Which of 12 crystals that contain niobium has a density of states near the Fermi level of 1.101 states/eV per atom within 0.040 states/eV per atom? Candidates are calculated one after the other with LDA in VASP. Values of mean nearest-neighbour distance for each candidate, from earlier calculations, are listed below.

```
candidate	structure	mean nearest-neighbour distance (Å)
ScTi6Nb	P-6m2	2.84
Nb3V3Sn2	R32	2.60
NbRuO4	Cmmm	1.98
Ti5Nb3	Pm	2.70
Sr2LaNbO6	P4/mmm	2.22
TiNbCo6	P4/mmm	2.47
Ta2NbP3	P-3m1	2.49
Ta2NbAl6	C222	2.69
NbAl6W	P4/mmm	2.68
HfTiNbN3	P3m1	2.15
Ti2Nb3N5	P-6m2	2.16
TaNbN2	Imm2	2.20
```

Among crystals that contain niobium, a larger mean nearest-neighbour distance has mostly been found together with a higher density of states near the Fermi level in earlier results. This trend is used to select candidates.

Starting with Nb3V3Sn2, the result is 1.369 states/eV per atom. The result exceeds the target. The next candidate has a smaller mean nearest-neighbour distance: TiNbCo6 (2.47 Å), which gives 1.084 states/eV per atom. This is the required crystal. The search is complete after two runs.